This entry seeks the pressure at which HgH4C3I2N (P-1) has a lattice parameter b of 7.55 Å. A deviation of 0.04 Å is accepted. The runs use rVV10 in the unnamed code. Each run must use one of the settings 0, 2, 4 and 8 GPa.

Starting at 0 GPa gives a value of 8.31 Å. It is known that pressure usually shortens the lattice parameters. The value reached so far is too high. The next run therefore uses 4 GPa. Its result is 7.68 Å. More of the same change is needed. At 8 GPa the value is 7.53 Å. The result matches the target of 7.55 Å within the tolerance. The search stops after three runs. A value of exactly 7.55 Å is expected near 7.47 GPa, by interpolation between the runs.